Finding the biaxial strain in the (100) plane that brings BaMn2As2 (I4/mmm) to a chosen density

At which biaxial strain in the (100) plane does the density of BaMn2As2 (I4/mmm) reach 6.20 g/cm³, within 0.02 g/cm³? Calculations with PBEsol in VASP 6.6.1 answer this. We can compute the crystal only at -2, -1, 0, +1 and +2 %.

We start at 0 % and obtain 6.30 g/cm³. The current value is too high. It is known that stretching a crystal usually lowers its density, so the search shifts to +1 % and finds 6.21 g/cm³. This result lies close enough to the target of 6.20 g/cm³, and the search ends after two runs.